## Finding the share of Si replaced by Cr at which WSi2 (I4/mmm) reaches a wanted density of states near the Fermi level

For WSi2 (I4/mmm), we ask which share of Si replaced by Cr gives a density of states near the Fermi level of 0.20 states/eV per atom, with a tolerance of 0.02 states/eV per atom, and answer it with PBEsol runs in GPAW. Runs can be performed at 0, 5.56, 10 and 25 %, but not at any intermediate setting.

We start at 10 %, which gives 0.31 states/eV per atom. Too high so far. To see which way to move, we add a run at 0 %, giving 0.13 states/eV per atom. By a linear estimate the target lies near 3.9 %. The nearest setting we can use is 5.56 %, which gives 0.25 states/eV per atom. No available setting meets the tolerance. The neighbours 0 % and 5.56 % bracket the target of 0.20 states/eV per atom, and 5.56 % comes closest at 0.25 states/eV per atom. Linear interpolation puts the target near 3.2 %.

Here is the full list of runs, in the same order as they were made.

```
share replaced (%)  DOS within 0.4 eV of the Fermi level (states/eV per atom)
10                                                                       0.31
0                                                                        0.13
5.56                                                                     0.25
```